# Screening crystals that contain niobium for a target maximum zone-centre phonon frequency without LO shift

Task: among 13 crystals that contain niobium, find one with a maximum zone-centre phonon frequency without LO shift of 768 cm⁻¹ ± 20 cm⁻¹. Each candidate is calculated separately with PET-MAD-S 1.6 in UPET 0.3.1.

Earlier calculations give the following mean nearest-neighbour distances for the candidates.

```
candidate	mean nearest-neighbour distance (Å)
Ta2NbCN2 (Amm2)	2.102
TiNbGe4 (F222)	2.628
TaNb3N4 (Cmmm)	2.191
TiNbAl2 (P3m1)	2.822
NbVMo2O8 (P2/m)	1.962
HfNb2V2N5 (R3m)	2.137
TiNbSi4 (Amm2)	2.497
NbWSiC (P3m1)	2.308
TaNb5P6 (Cm)	2.539
Nb5CN4 (R-3m)	2.198
NbTe (NiAs type)	2.821
NbPtRh2 (P4/mmm)	2.744
TaNbSb2O10 (Pm)	1.926
```

In earlier results for crystals that contain niobium, mean nearest-neighbour distances and maximum zone-centre phonon frequencies without LO shift mostly move in opposite directions: a larger mean nearest-neighbour distance, a lower maximum zone-centre phonon frequency without LO shift. The selection follows this trend.

We start with TiNbAl2 and obtain 375 cm⁻¹.

Below the target. Next is Nb5CN4, whose mean nearest-neighbour distance is smaller at 2.198 Å, with a result of 621 cm⁻¹.

Since that is too low, NbVMo2O8, with a smaller mean nearest-neighbour distance of 1.962 Å, is next. Result: 697 cm⁻¹.

The value falls short of the target, so the next candidate has a smaller mean nearest-neighbour distance. TaNbSb2O10, at 1.926 Å, gives 984 cm⁻¹.

After four runs, the search ends without a match. The results so far and the search rule place the wanted mean nearest-neighbour distance between 1.926 Å and 1.962 Å, but none of the untried candidates falls in that range. The closest result was that of NbVMo2O8, at 697 cm⁻¹.